Finding the thickness of a hydrogen-capped film with (10-10) faces that gives SiGe (wurtzite) a chosen minimum direct gap

The question is which thickness of a hydrogen-capped film with (10-10) faces brings the minimum direct gap of SiGe (wurtzite) to 0.995 eV, within 0.020 eV. Runs with PBEsol in GPAW are used to find it. The search is restricted to 6.8, 10.2, 13.6 and 16.9 Å, since runs are possible at these settings alone.

The initial setting is 13.6 Å. It gives 0.617 eV. The result lies below the target. To find the direction, a second run follows at 16.9 Å, giving 0.542 eV. The search must go the other way. The run at 10.2 Å gives 0.740 eV. The change was in the right direction but insufficient. The search continues at 6.8 Å, which yields 0.993 eV. This result lies within the tolerance, so the search ends here.

For reference, the following table gathers the runs in their original order.

```
thickness (Å)  minimum direct gap (eV)
13.6                             0.617
16.9                             0.542
10.2                             0.740
6.8                              0.993
```